Using PBEsol in FLEUR, we searched for the pressure at which MgS (rock salt) has a band gap of 2.86 eV, within 0.01 eV. Only 0, 3, 6, 9 and 12 GPa are available as settings for the runs.

The first run, at 0 GPa, gives 2.73 eV. An extreme setting was tried first. It gave a value that was too low, which left settings on one side only. The second run, with 6 GPa, gave 2.86 eV. This meets the target within the tolerance. The search required two runs.